## Searching crystals of four elements for a target effective electron mass

Among 11 crystals of four elements, we seek one whose effective electron mass is 0.58 mₑ, within 0.02 mₑ. Calculations with MS2 in VASP check the candidates one at a time. Before these calculations, the structures had been relaxed with r2SCAN. The band gap of every candidate is already known from earlier calculations. Here they are.

```
candidate   structure  band gap (eV)
BaSrTi2O6      P4/mmm          2.168
AlGa2SbAs2         Cm          0.958
Ca2ScSbO6      P4/mmm          1.937
ZnCd6Te6Se         Cm          0.910
LaYAl2O6       P4/mmm          3.397
BaSrZr2O6      P4/mmm          3.543
BaSrHf2O6      P4/mmm          3.889
Ga2BAsP2        I-4m2          0.873
ZrHfSn2O8          Pm          3.246
LaYSc2O6       P4/mmm          2.860
Li4SiGeS6          P1          3.159
```

Among crystals of four elements, a larger band gap mostly goes with a larger effective electron mass, according to earlier results. The search uses this to pick the next candidate.

1. Ca2ScSbO6 comes first. It gives 0.37 mₑ.
2. To bring the value up, we need a larger band gap. LaYSc2O6 has 2.860 eV and gives 0.58 mₑ.

That is close enough to 0.58 mₑ. The search among the crystals ends here.